The workflow calculates the mean nearest-neighbour distance of 13 crystals of space group P-1, one at a time. It stops when a result lies within 0.05 Å of 2.30 Å. The calculations use PBE+D3(BJ) in GPAW 26.7.0.

The following table lists the mean atomic mass of the candidates, which is already known.

| candidate | mean atomic mass (u) |
|---|---|
| BiPF10 | 36 |
| Re3S4Cl | 90 |
| ReSeS | 99 |
| LiAgAu2Br8 | 96 |
| ZrTiCl8 | 42 |
| Ti2NbSnS8 | 47 |
| Pt2Se3S | 110 |
| AsPF10 | 25 |
| Sb8Te10SeS | 118 |
| Sb4Te5S | 116 |
| SbPF10 | 29 |
| TiBr3 | 72 |
| ZrHfCl8 | 55 |

Earlier results for crystals of space group P-1 show that those with a higher mean atomic mass mostly have a larger mean nearest-neighbour distance. This guides the choice of candidates.

1. The first candidate is Re3S4Cl. Its mean nearest-neighbour distance comes out as 2.38 Å.
2. The value is too high. TiBr3 is calculated next, because its mean atomic mass of 72 u is lower. The result is 2.54 Å.
3. For TiBr3, the value went the wrong way. The mean atomic mass alone does not determine the result. The search goes on. Since the value is too high, the next crystal needs a lower mean atomic mass. ZrHfCl8 has a mean atomic mass of 55 u. Its calculated value is 2.39 Å.
4. The last two results define a straight line in mean atomic mass. This line meets the target near 45 u. Ti2NbSnS8 is nearest to that, at 47 u, and gives 2.45 Å.
5. The result for Ti2NbSnS8 does not follow the rule of thumb. It lies further from the target. Other factors besides the mean atomic mass matter. Since the value is too high, the next crystal needs a lower mean atomic mass. BiPF10 has a mean atomic mass of 36 u. Its calculated value is 1.79 Å.
6. A straight line through the last two results puts the target at a mean atomic mass of about 44 u. Among the remaining candidates, ZrTiCl8 comes nearest, at 42 u. It gives 2.32 Å.

The sought crystal has been found. No further candidates are checked.